One at a time, 10 crystals that contain phosphorus are calculated with LDA in SIESTA 5.4.2 until one shows a density of 4.63 g/cm³, within 0.09 g/cm³.

Listed below is the mean atomic mass of every candidate, which is known in advance.

```
candidate   structure  mean atomic mass (u)
In4Sb2PN          R3m                  93.5
Ga3SbAsP         P3m1                  72.8
Al2AsP           P3m1                  40.0
Ga3SbP2         I-4m2                  65.5
CdSnAsP           R3m                  84.3
In4SbP3         P-43m                  84.2
Pb4P2Te2S5       R-3m                 100.5
Ta3NbP4            C2                  95.0
SnPbP2           P3m1                  97.0
YP          rock salt                  59.9
```

The choice is guided by earlier results for crystals that contain phosphorus: in these, a higher mean atomic mass mostly comes with a higher density.

To begin with, In4Sb2PN is calculated and yields 5.84 g/cm³.

Next, because the value is too high, comes In4SbP3, whose mean atomic mass of 84.2 u is lower. Its result is 5.17 g/cm³.

Linear estimation from the last two results suggests a mean atomic mass of about 76.7 u. Nearest among those left is Ga3SbAsP, with 72.8 u, which gives 5.16 g/cm³.

Since the result is too high, the next candidate has a lower mean atomic mass. This is Ga3SbP2, at 65.5 u, and it gives 4.85 g/cm³.

A straight line through the last two results puts the target at a mean atomic mass of about 60.3 u. Of those left, YP comes nearest (59.9 u), and it gives 4.63 g/cm³.

The crystal thus meets the target within the tolerance, and the search ended.